Which of 14 crystals of space group Pm that contain oxygen has a band gap of 0.7 eV, within 0.1 eV, was determined by calculating the band gap of the candidates one by one with r2SCAN in GPAW 26.7.0.

The following table lists the candidates together with their formation energy, taken from earlier calculations.

```
candidate	formation energy (eV/atom)
LaLuAl2O6	-3.2947
TaNbO5	-2.9838
Mg2ZnCd5O8	-1.6060
Ti2WSiO8	-2.7947
CdCu4HgSi2O8	-1.3840
ZrTi2Pb3O9	-2.5833
LaLuY2O6	-3.7628
Hf2SiSnO8	-2.9448
HfTi2Pb3O9	-2.5908
HfTiV2O8	-2.9517
MgZnCd2O4	-1.6916
Sc3InO6	-3.2048
TiTaNb2O8	-2.9272
Zr3TiTe2O6	-2.7688
```

Candidates were selected with the help of earlier results for crystals of space group Pm that contain oxygen, which show that a higher formation energy mostly coincides with a smaller band gap.

A value of 2.7 eV was obtained for the first candidate, LaLuAl2O6. A crystal with a higher formation energy was required, since the result was too high. For ZrTi2Pb3O9, with -2.5833 eV/atom, the calculation yielded 2.4 eV. As the value was too high, MgZnCd2O4 was taken next because of its higher formation energy of -1.6916 eV/atom. A value of 0.9 eV was obtained. A straight line through the last two results put the target at a formation energy of about -1.5727 eV/atom. Of the candidates left, Mg2ZnCd5O8 came nearest, at -1.6060 eV/atom, and gave 0.6 eV. This crystal is therefore the one that was sought, and the search was ended.